The question is which of 11 crystals of space group P3m1 that contain tin has a Fermi velocity of 10.7 ×10⁵ m/s, to within 0.2 ×10⁵ m/s. Candidates are calculated one after the other with PBE in GPAW 26.7.0. The mean nearest-neighbour distance of every candidate is known from earlier calculations. The following table collects these values.

```json
[
  {"candidate": "CuAgSnBi", "mean nearest-neighbour distance (Å)": 2.74},
  {"candidate": "CoCuSnBi", "mean nearest-neighbour distance (Å)": 2.59},
  {"candidate": "TaSnPbC", "mean nearest-neighbour distance (Å)": 2.34},
  {"candidate": "NbSnPbC", "mean nearest-neighbour distance (Å)": 2.33},
  {"candidate": "TaGeSnC", "mean nearest-neighbour distance (Å)": 2.23},
  {"candidate": "Sn3C", "mean nearest-neighbour distance (Å)": 2.38},
  {"candidate": "Mo2GeSn", "mean nearest-neighbour distance (Å)": 2.62},
  {"candidate": "VSnPbC", "mean nearest-neighbour distance (Å)": 2.24},
  {"candidate": "Ag2AuSn", "mean nearest-neighbour distance (Å)": 2.94},
  {"candidate": "InAuPdSn", "mean nearest-neighbour distance (Å)": 2.79},
  {"candidate": "TiSnPbC", "mean nearest-neighbour distance (Å)": 2.29}
]
```

Among crystals of space group P3m1 that contain tin, the mean nearest-neighbour distance and the Fermi velocity mostly rise together, according to earlier results. The search uses this relation.

1. The first candidate is Sn3C. Its Fermi velocity comes out as 5.1 ×10⁵ m/s.
2. The result is below the target. Moving to a larger mean nearest-neighbour distance leads to Ag2AuSn, whose mean nearest-neighbour distance is 2.94 Å. The calculation gives 10.8 ×10⁵ m/s.

It meets the target of 10.7 ×10⁵ m/s within the tolerance. The search ends after two runs.